**Identifying, among crystals of two elements, a crystal with the required minimum direct gap**

There are 12 crystals of two elements to choose from, and the aim is a minimum direct gap of 1.8 eV, within 0.1 eV. Each candidate's minimum direct gap is computed separately at the AM05 level in SIESTA 5.4.2. Before these calculations, the structures were relaxed using PBEsol.

Each candidate's mean atomic mass is known from the outset and appears in the table that follows.

```
candidate,mean atomic mass (u)
AlSb (wurtzite),74
V2O5 (Pmmn),26
AlAs (wurtzite),51
ZrS2 (P2_1/c),52
Si3Ge5 (Pm),56
Sb3N5 (Cmcm),54
Ga2O3 (R-3c),37
ScN (P6_3/mmc),29
Nb2O5 (Pmmn),38
SiO2 (P3_221),20
AlP (wurtzite),29
Ge3N4 (Fd-3m),39
```

The choice is guided by earlier results for crystals of two elements, in which the minimum direct gap is mostly smaller where the mean atomic mass is higher.

1. We begin with AlSb, which gives 1.1 eV.
2. As the result falls short of the target, the next candidate should have a lower mean atomic mass. Si3Ge5, with 56 u, yields 0.4 eV.
3. Contrary to the rule of thumb, Si3Ge5 has moved away from the target, and so the mean atomic mass cannot be the only factor. We carry on with the remaining candidates. The next candidate, Ge3N4, has a lower mean atomic mass, namely 39 u, since the last result was too low. Its value is 2.1 eV.
4. The value lies above the target, and AlAs, whose mean atomic mass of 51 u is higher, is tried next. The result is 1.9 eV.

This is the crystal that was sought, and the search ends after four runs.